We want a crystal with a density of 7.6 g/cm³, within 0.2 g/cm³, from a list of 11 crystals that contain vanadium. Method: rVV10, program: unnamed code, one candidate per run.

Here is the mean atomic mass for every candidate, known before the search:

| candidate | structure | mean atomic mass (u) |
|---|---|---|
| VS2 | CdI2 type | 38.4 |
| VMo3Te5S3 | Pm | 89.4 |
| VFeP2S6 | C2 | 36.1 |
| V2Sn2Te5 | P-3m1 | 108.6 |
| V2Pb2Te5 | P-3m1 | 128.3 |
| VMoTe3S | P3m1 | 93.6 |
| VPtTe4 | P2/m | 126.1 |
| VMoBr6 | P-31m | 78.3 |
| VCoP2S6 | C2 | 36.4 |
| VGe2BiS5 | P3m1 | 62.8 |
| TiVTe4 | P2/m | 101.5 |

Earlier work on crystals that contain vanadium suggests a rule of thumb: where the mean atomic mass is higher, the density is mostly higher too. We follow it here. Run 1 is VGe2BiS5, and the density comes out as 4.8 g/cm³. Below target. Next is VPtTe4, with a higher mean atomic mass (126.1 u). Result: 7.7 g/cm³. That matches 7.6 g/cm³ within the tolerance, so this is our crystal.